Goal: a strain normal to the plane of -1.20 % (within 0.10 %) for CaMnF4 (I4/mcm), reached by changing the biaxial strain in the (001) plane. Calculations were done with PBE in the unnamed plane-wave code. Calculations could be set up at -2.4, -1.2, +1.2 and +2.4 % and at no other settings.

We started at -2.4 %, which gave 1.17 %.

Because a crystal that is stretched in a plane usually gets thinner across it and the last result was too high, the next setting followed directly: -1.2 %. Its run gave 0.59 %.

The last two runs, joined by a straight line, pointed to about +2.5 %. The next run was at +2.4 %, the nearest available setting, and gave -1.15 %.

That result met the target of -1.20 %, and no further runs were made.